# Selecting among crystals that contain selenium by band gap

Which of 12 crystals that contain selenium has a band gap of 0.31 eV, within 0.04 eV? To answer this, the band gap is calculated with PBEsol+D3 in GPAW for one candidate after another. Before these calculations, the structures were relaxed with r2SCAN+D3(BJ).

Each candidate's mean atomic mass is already available and is shown in the table below.

```
candidate     structure  mean atomic mass (u)
AgSbP2Se6            C2                 76.54
MgSnTeSe          P-6m2                 87.40
CuSbP2Se6            C2                 72.11
In2TeSe           P-6m2                109.05
In4Se3S           P-6m2                 91.03
As2Se3             C2/m                 77.35
Sn2SeS3              Cm                 68.76
GeSn2Se6          P-31m                 87.10
Sn3TeSe8           R-3m                 92.96
Bi3SbTeSe3S2         Cm                117.73
Al4Se3S            P3m1                 47.11
AlSe              P-6m2                 52.98
```

The selection is guided by a trend seen in earlier results for crystals that contain selenium: a higher mean atomic mass mostly comes with a smaller band gap. The search begins with Sn2SeS3. Its band gap is 1.08 eV. That is too high. A candidate with a higher mean atomic mass is needed, so In2TeSe (109.05 u) comes next and gives 0.00 eV. From the last two results, a straight line reaches the target at a mean atomic mass of roughly 97.49 u. The remaining candidate closest to this is Sn3TeSe8, at 92.96 u, and it gives 0.00 eV. This is too low, so the next candidate has a lower mean atomic mass: As2Se3, whose mean atomic mass is 77.35 u. It gives 0.51 eV. A linear estimate from the last two results places the target near a mean atomic mass of 83.47 u. The closest remaining candidate is GeSn2Se6 (87.10 u), which gives 0.30 eV. This crystal meets the requirement, and the search ends here.